The strain along [110] under uniaxial stress that brings the density of SrTiO3 (cubic perovskite) to 5.03 g/cm³ ± 0.01 g/cm³ is sought, using PW91 in VASP 6.6.1. The available settings are limited to -2, -1, 0, +1 and +2 %. No other values can be run.

The first run, at 0 %, gives 4.98 g/cm³.
The value is too low. Since stretching a crystal usually lowers its density, the next run uses -2 %, which gives 5.03 g/cm³.
The result lies within the tolerance, and no further runs are needed.